The question is which of 9 crystals of four elements has a bulk modulus of 132.6 GPa, to within 5.0 GPa. The bulk modulus is calculated for one candidate at a time with r2SCAN+rVV10 in the unnamed code. Values of formation energy already calculated for the candidates:

| candidate | structure | formation energy (eV/atom) |
|---|---|---|
| Ba2TiPbO6 | P4mm | -2.7354 |
| VMnSn2Se8 | P-1 | -0.5476 |
| Ca4SnPbO8 | P2/m | -2.6120 |
| La2MnCdO6 | R-3 | -2.8495 |
| ZrGePb2O6 | Amm2 | -2.1887 |
| Si3Ge2SnC6 | P-62m | 0.6637 |
| ScPb2SbO6 | P4/mmm | -2.0746 |
| Ba2SiN2Cl2 | C2/m | -1.6581 |
| Ba4CdHgSn2 | R-3m | -0.7010 |

As a guide: in earlier results for crystals of four elements, a higher formation energy usually came with a lower bulk modulus.

Starting with Ba4CdHgSn2: 28.5 GPa. The value falls short, so we pick La2MnCdO6, with a lower formation energy of -2.8495 eV/atom. Result: 159.2 GPa. By a linear estimate the target sits at a formation energy of about -2.4122 eV/atom, so the next candidate is Ca4SnPbO8, with -2.6120 eV/atom, the nearest of those left. Result: 128.5 GPa. This crystal is the one sought, and the search ends.